Finding the share of Se replaced by S that gives Pb2TeSe (Cm) its target band gap

This search fixes the share of Se replaced by S for which Pb2TeSe (Cm) reaches a band gap of 0.887 eV, give or take 0.003 eV. Calculations: r2SCAN, VASP. The setup allows runs at 0, 33.3, 66.7 and 100 % and at no other settings.

First run at 100 %: 0.981 eV. Since the first run already uses an extreme setting and its value is too high, the search can only move one way. 66.7 % is next and gives 0.924 eV.

From the last two runs a straight line gives roughly 45 %. We take 33.3 % as the nearest setting. Result: 0.894 eV. Still short of the target after a step in the right direction. A run further on, at 0 %, gives 0.887 eV. This is within the tolerance, so the search stops here.

Here are the runs from this entry, in the order they ran.

| share replaced (%) | band gap (eV) |
|---|---|
| 100 | 0.981 |
| 66.7 | 0.924 |
| 33.3 | 0.894 |
| 0 | 0.887 |